A search among crystals of space group R3 for a prescribed minimum direct gap

Calculations with LDA, performed in CP2K for one candidate at a time, are used to find which of 9 crystals of space group R3 has a minimum direct gap of 4.30 eV to within 0.10 eV. Prior to these calculations, all structures were relaxed with PBE.

The candidates are listed below together with their mean atomic mass, which is known beforehand.

| candidate | mean atomic mass (u) |
|---|---|
| AlGa3O6 | 33.21 |
| Sc2AlInO6 | 32.77 |
| ScIn3O6 | 48.54 |
| Y2ScAlO6 | 34.57 |
| ScAlIn2O6 | 39.76 |
| ScGa3O6 | 35.01 |
| Sc2AlGaO6 | 28.26 |
| ScAl3O6 | 22.19 |
| AlFe2BiO6 | 44.36 |

For crystals of space group R3, earlier results indicate that the minimum direct gap is mostly smaller where the mean atomic mass is higher. This trend is used to choose the next candidate.

For AlGa3O6, the first candidate, the minimum direct gap comes out as 3.01 eV. Since the result is too low, the search moves to a lower mean atomic mass. The candidate ScAl3O6, whose mean atomic mass is 22.19 u, gives 5.05 eV. The last two results, joined by a straight line, point to a mean atomic mass of about 26.24 u. Calculation for the nearest remaining candidate, Sc2AlGaO6 with 28.26 u, returns 4.36 eV. This result matches the target within the tolerance, so the crystal is the one being looked for. The search required three runs.